Locating a prescribed formation energy within crystals that contain yttrium

This section searches 12 crystals that contain yttrium for a formation energy of -1.473 eV/atom, with a tolerance of 0.100 eV/atom. The calculations use PW91 in GPAW and proceed candidate by candidate.

For each candidate, the mean nearest-neighbour distance is already known from previous calculations. The table below shows these values.

| candidate | structure | mean nearest-neighbour distance (Å) |
|---|---|---|
| Y2ZnCu | Heusler | 3.05 |
| LuYO3 | P3m1 | 2.25 |
| YScP2 | P4/mmm | 2.75 |
| YGaO3 | R-3c | 2.04 |
| Y2ScAlO6 | P4/mmm | 2.04 |
| YScAlN3 | P3m1 | 2.23 |
| YScAs2 | P4/mmm | 2.83 |
| LaYF6 | P2/m | 2.31 |
| Y2AlGaO6 | R-3 | 1.98 |
| YTe | NiAs type | 3.10 |
| YScN2 | P4/mmm | 2.35 |
| YAuTe2 | R3m | 2.85 |

Earlier results for crystals that contain yttrium show that those with a larger mean nearest-neighbour distance mostly have a higher formation energy. This trend guides the choice of the next candidate.

The search starts with YAuTe2. The result is -0.770 eV/atom. The next candidate, YScP2, has a smaller mean nearest-neighbour distance of 2.75 Å, since the last result was too high. It gives -1.585 eV/atom. Through the two latest results we draw a straight line, which meets the target near a mean nearest-neighbour distance of 2.76 Å. We take YScAs2, with 2.83 Å, and obtain -1.462 eV/atom. This meets the target of -1.473 eV/atom within the tolerance. The crystal sought has been found after three runs.